### Setting the strain along [1-100] under uniaxial stress to match a wanted volume per atom for HgCdTe2 (P3m1)

The question here is at which strain along [1-100] under uniaxial stress the volume per atom of HgCdTe2 (P3m1) reaches 37.5 Å³, within 0.1 Å³. We answer it with PBE calculations in CP2K. You can choose from -1.2, 0, +1.2 and +2.4 %. Other settings cannot be run.

Running at 0 % first, we obtain 37.2 Å³. So far the value is too low, and stretching a crystal usually gives it more volume. That points to +2.4 % as the next setting, and it gives 37.5 Å³. The result falls within the tolerance, which completes the search.